## Candidates from films with (0001) faces with a prescribed work function

The aim of this search is to identify, among 11 films with (0001) faces, one whose work function equals 3.2 eV to within 0.1 eV. Each candidate was calculated individually with VASP at the r2SCAN level.

Each candidate's mean nearest-neighbour distance is already known from earlier calculations, and the values are tabulated as follows.

```json
[
  {"candidate": "BaPb3(0001)", "crystal structure": "R-3m", "film": "14.3 Å", "mean nearest-neighbour distance (Å)": 3.370},
  {"candidate": "Ti(0001)", "crystal structure": "hcp", "film": "20.9 Å", "mean nearest-neighbour distance (Å)": 2.810},
  {"candidate": "Bi(0001)", "crystal structure": "R-3m", "film": "7.8 Å", "mean nearest-neighbour distance (Å)": 3.074},
  {"candidate": "Ru(0001)", "crystal structure": "hcp", "film": "10.7 Å", "mean nearest-neighbour distance (Å)": 2.590},
  {"candidate": "TiNi3(0001)", "crystal structure": "P6_3/mmc", "film": "14.4 Å", "mean nearest-neighbour distance (Å)": 2.464},
  {"candidate": "Ga(0001)", "crystal structure": "R-3m", "film": "18.4 Å", "mean nearest-neighbour distance (Å)": 2.584},
  {"candidate": "Li3Ga2(0001)", "crystal structure": "R-3m", "film": "9.2 Å", "mean nearest-neighbour distance (Å)": 2.571},
  {"candidate": "Te(0001)", "crystal structure": "P3_121", "film": "9.9 Å", "mean nearest-neighbour distance (Å)": 2.775},
  {"candidate": "Sb(0001)", "crystal structure": "R-3m", "film": "7.4 Å", "mean nearest-neighbour distance (Å)": 2.930},
  {"candidate": "Zr3N2(0001)", "crystal structure": "R-3c", "film": "10.4 Å", "mean nearest-neighbour distance (Å)": 2.179},
  {"candidate": "LiAg(0001)", "crystal structure": "–", "film": "10 Å, Ag at the surface", "mean nearest-neighbour distance (Å)": 2.702}
]
```

Previous results for films with (0001) faces show a general tendency for the work function to be smaller when the mean nearest-neighbour distance is larger, and candidates were chosen with this in mind.

The first calculation, for Li3Ga2(0001), yields a work function of 4.3 eV. The value lies above the target. The next candidate, BaPb3(0001), has a larger mean nearest-neighbour distance of 3.370 Å and yields 3.2 eV. Its value matches the target of 3.2 eV within the tolerance, so this is the crystal being looked for.